We sought the strain along [001] under uniaxial stress at which the transverse strain of Si (diamond) reaches 0.25 % to within 0.06 %, using modified Tersoff calculations in LAMMPS 22 Jul 2025. Runs are available at -2, -1, +1 and +2 % and at no other settings.

An initial calculation at +1 % returned -0.28 %. The current result was too low, and given that a crystal that is stretched in one direction usually shrinks across it, the appropriate next setting was -1 %. This run returned 0.28 %.

With this value inside the tolerance, the search was concluded. By interpolation, the precise value of 0.25 % corresponds to about -0.89 %.